At which biaxial strain in the (001) plane does NbRu3 (Cu3Au type) attain a Fermi velocity of 4.86 ×10⁵ m/s within 0.01 ×10⁵ m/s? I address this question with PBEsol in the unnamed code. Only the settings -2.4, -1.6, -0.8 and 0 % could be computed, so the answer has to be chosen from among them.

I start at 0 % and obtain 4.98 ×10⁵ m/s. I began at an extreme of the setting range and obtained a value above the target. That left settings on one side only, and I continued with -1.6 %, which yielded 4.92 ×10⁵ m/s. The change was in the right direction yet too small. I move further, to -2.4 %, and obtain 4.86 ×10⁵ m/s. The result agrees with 4.86 ×10⁵ m/s within the tolerance, which concluded the search. In total I made three runs.